The aim here is to find which of 15 films that contain niobium has a surface energy of 0.74 J/m² within 0.08 J/m², calculating the surface energy with SevenNet-l3i5 in SevenNet for one candidate at a time. The following table gathers the mean nearest-neighbour distance of the candidates, taken from earlier calculations.

```
candidate          crystal structure    film  mean nearest-neighbour distance (Å)
TaNbCN(11-20)                    R3m   6.3 Å                                2.106
NbB2(11-20)                   P6/mmm  10.8 Å                                1.990
HfTiNb2C4(010)                  C2/m   6.3 Å                                2.127
TaNbO5(010)                   P2_1/m   9.6 Å                                1.890
NbMoB4(11-20)                 P6/mmm   9.2 Å                                1.975
NbAlRu2(110)                 Heusler   6.6 Å                                2.603
Li2NbBiO6(11-20)                 R-3   7.8 Å                                1.960
NbSiC2(10-10)                 P6_3mc  11.0 Å                                1.923
TaNb3O8(010)                    Cmmm   7.0 Å                                1.953
TiNbSi4(110)                    F222   6.2 Å                                2.506
NbW(010)                        Cmme   6.9 Å                                2.714
NbNO(001)                     P2_1/c   5.1 Å                                1.916
Nb2AsP(010)                     Imm2   3.4 Å                                2.439
TiNbAl2Ru4(11-20)               R-3m   4.3 Å                                2.499
TiNbCu2(100)                    P2/m   9.6 Å                                2.607
```

Earlier results for films that contain niobium show that those with a larger mean nearest-neighbour distance mostly have a higher surface energy, and this guided the choice of candidates.

For NbB2(11-20), the first candidate, the calculated surface energy is 1.97 J/m². Since the result lies above the target, the next candidate has a smaller mean nearest-neighbour distance. It is TaNbO5(010), at 1.890 Å, and it gives 0.74 J/m². This is the crystal the search was looking for, so no further candidates were examined.